Target: a formation energy of -0.420 eV/atom, with a tolerance of 0.030 eV/atom, from a pool of 12 crystals that contain mercury. We calculate candidates one by one with PBE+D3 in SIESTA. Here is the mean atomic mass of every candidate, which we know beforehand.

| candidate | mean atomic mass (u) |
|---|---|
| MgHgCl4 (P-4m2) | 61.12 |
| Hg4Te3Se (P-43m) | 158.02 |
| Zn3HgTeS3 (Cm) | 77.56 |
| Cd5Hg3Te8 (Cm) | 136.54 |
| MgHgS2 (R3m) | 72.25 |
| ZnHg4Se5 (I-4m2) | 126.26 |
| ZnHg2Te3 (Imm2) | 141.56 |
| MgHgTeSe (R3m) | 107.87 |
| Hg5Te4Se (R3m) | 159.23 |
| Cd5HgSe4S2 (P3m1) | 95.22 |
| Zn2HgS3 (P6_3mc) | 71.25 |
| HgZnTe2 (P3m1) | 130.29 |

We can use what is known for crystals that contain mercury. In earlier results, those with a higher mean atomic mass mostly had a higher formation energy, so that is how we pick.

1. We start with MgHgTeSe: -0.664 eV/atom.
2. Too low, which points to a higher mean atomic mass. HgZnTe2, at 130.29 u, gives -0.214 eV/atom.
3. The linear estimate from the last two results is a mean atomic mass of about 120.03 u. Of those left, ZnHg4Se5 is nearest at 126.26 u: -0.296 eV/atom.

So here is where the search ends. Going by the results so far and the rule we searched with, the crystal we want should have a mean atomic mass between 107.87 u and 126.26 u. None of the untried candidates falls in that window. The closest we got was ZnHg4Se5, at -0.296 eV/atom.